### Finding the right pressure for the lattice parameter c of Cd4SeS3 (Cm)

In this part we want to find the pressure at which the lattice parameter c of Cd4SeS3 (Cm) reaches 7.1157 Å, within 0.0100 Å. To answer this we ran calculations with PBE in VASP 6.6.1. Our choice was restricted to the settings we could actually run, which were 0, 2, 4 and 6 GPa.

The first run, at 0 GPa, gives 7.3536 Å. Our current value is too high. From physics we expect that pressure usually shortens the lattice parameters. Following that, we chose 2 GPa, and it gave 7.2642 Å. Following a straight line through the two latest points, the target should be at roughly 5.3 GPa. At 6 GPa, the closest setting available, we get 7.1145 Å. That lies within the tolerance of the target, so no more runs are needed.